# Searching among crystals of four elements for a chosen maximum zone-centre phonon frequency without LO shift

Here 9 crystals of four elements are screened for a maximum zone-centre phonon frequency without LO shift of 716.0 cm⁻¹, within 20.0 cm⁻¹. The maximum zone-centre phonon frequency without LO shift of each candidate is computed separately with PET-OMAD-S in UPET. Earlier calculations give the volume per atom of every candidate. These values are collected in the table below.

```
candidate           volume per atom (Å³)
SiGeSn4P8 (Pm)                      24.8
TiTaAl5Mo (P4/mmm)                  15.6
Al2GaIn2N5 (I-4m2)                  12.5
La3Ta2N3O4 (I-4m2)                  14.0
TaVSi2As2 (P4mm)                    15.0
AlGaInSb3 (Imm2)                    30.7
TaMoCN (R3m)                        10.5
TiTaVC2 (R3m)                       11.4
Sc2AlIn2N5 (R3m)                    11.1
```

Among crystals of four elements, a larger volume per atom mostly goes with a lower maximum zone-centre phonon frequency without LO shift, as earlier results show. The search uses this to choose the next candidate. The first calculation is for AlGaInSb3. It yields a maximum zone-centre phonon frequency without LO shift of 312.5 cm⁻¹. Being below the target, this calls for a candidate with a smaller volume per atom. TaVSi2As2, at 15.0 Å³, gives 448.8 cm⁻¹. Since the result is too low, TaMoCN is chosen next for its smaller volume per atom of 10.5 Å³. It yields 717.8 cm⁻¹. This value is within the tolerance. The search thus ends after three runs with this crystal.